Looking through crystals that contain germanium for a set value of formation energy

Which of these 9 crystals that contain germanium reaches a formation energy of -0.48 eV/atom, within 0.08 eV/atom? We find out by running MACE-MPA-0 in MACE on one candidate after another.

Here is the mean nearest-neighbour distance for each candidate, taken from earlier calculations.

| candidate | mean nearest-neighbour distance (Å) |
|---|---|
| MgGe2PbN4 (Cm) | 1.95 |
| SiGe2Pb3 (P3m1) | 2.72 |
| Sr2CdGeO5 (Pmm2) | 2.08 |
| Ni2Si3Ge (Pn-3m) | 2.40 |
| NiPdSiGe (Pmc2_1) | 2.37 |
| SiGe2Sn (P-4m2) | 2.49 |
| HfCu2GeO4 (P-3m1) | 1.92 |
| Zr2Si2GeSnN8 (Pm) | 1.86 |
| SiGeSnO6 (P1) | 1.71 |

Earlier results for crystals that contain germanium show that those with a larger mean nearest-neighbour distance mostly have a higher formation energy. We use this to guide the choice.

Starting with SiGeSnO6, we get -2.08 eV/atom.

Below the target, so we choose NiPdSiGe, whose mean nearest-neighbour distance of 2.37 Å is larger, and obtain -0.43 eV/atom.

This is the crystal we were looking for, found after two runs.